## Finding a crystal with a set substitution energy among point defects in crystals that contain oxygen

Of 14 point defects in crystals that contain oxygen, we looked for one with a substitution energy of 2.574 eV to within 0.300 eV, calculating the substitution energy with PBE in Quantum ESPRESSO for one candidate at a time. Earlier calculations had given the change in volume per atom for every candidate, as listed below.

| candidate | crystal structure | defect | change in volume (%) |
|---|---|---|---|
| ScInO3 | R32 | Hg-doped, cell of 40 atoms | 1.0 |
| RhO2 | P4_2/mnm | Al-doped, cell of 24 atoms | −1.7 |
| ZrTiO4 | I-4m2 | Hf-doped, cell of 30 atoms | −0.2 |
| MgZnO2 | R-3m | P-doped, cell of 32 atoms | 5.8 |
| BaSnO3 | cubic perovskite | Sr-doped, cell of 40 atoms | −0.6 |
| TaNbO5 | Pm | P-doped, cell of 28 atoms | 2.0 |
| CuOsO3 | R-3c | Au-doped, cell of 40 atoms | 1.5 |
| AlInCu2O4 | P-3m1 | Si-doped, cell of 32 atoms | −0.2 |
| ReWO6 | P4/mmm | Nb-doped, cell of 32 atoms | 1.0 |
| LaYAl2O6 | R32 | Zr-doped, cell of 40 atoms | −0.2 |
| Li2TaNbO6 | R3 | Zn-doped, cell of 40 atoms | 0.8 |
| LaCrO3 | R-3c | Fe-doped, cell of 30 atoms | 0.6 |
| MgZn4CdO6 | P3m1 | Ga-doped, cell of 36 atoms | 0.3 |
| VAl3O6 | R3 | Ti-doped, cell of 40 atoms | 0.4 |

In earlier results for point defects in crystals that contain oxygen, the substitution energy was mostly higher when the change in volume per atom was larger. The candidates were chosen with this in mind. The search began with Nb-doped ReWO6, at −0.834 eV. The value fell short of the target, so we moved to a larger change in volume per atom and took P-doped TaNbO5 (2.0 %), which gave 5.673 eV. A linear estimate from the last two results gave a change in volume per atom of about 1.5 %. The closest remaining candidate was Au-doped CuOsO3 (1.5 %), which gave 2.466 eV. This was the crystal the search had been looking for, found after three runs.